This section searches 12 films with (11-20) faces for one with an ionisation energy of 4.87 eV, within 0.06 eV, calculating one candidate at a time with r2SCAN in GPAW 26.7.0.

Known values of band gap, from earlier calculations, are collected in the table below for all candidates.

```
candidate          crystal structure             film  band gap (eV)
Mg3HgSe2S2(11-20)               P3m1            8.3 Å           2.49
YH2Cl(11-20)                  P6/mmm           15.2 Å           1.38
MgCdSeS(11-20)                  P3m1            6.2 Å           2.76
B3AsP2(11-20)                   P3m1            6.5 Å           0.83
AlGa4As5(11-20)                  R3m            4.0 Å           2.00
AlInSbP(11-20)                   R3m            6.4 Å           0.67
HfSiC2(11-20)                    R3m            9.8 Å           1.03
InN(11-20)                  wurtzite            5.4 Å           0.56
MgCdS2(11-20)                   R-3m           15.2 Å           1.34
SiGe(11-20)                 wurtzite  7.9 Å, H-capped           1.96
RbBrO3(11-20)                    R3m           12.3 Å           4.58
Ga2SbAs(11-20)                  P3m1            6.3 Å           0.73
```

Guiding the choice is a trend seen in earlier results for films with (11-20) faces: a larger band gap mostly goes with a higher ionisation energy. The first candidate is YH2Cl(11-20), with an ionisation energy of 4.79 eV. Since the result is too low, the next candidate has a larger band gap. SiGe(11-20), with 1.96 eV, gives 4.91 eV. Since the result falls within the tolerance of the target, this crystal is the answer and the search ends.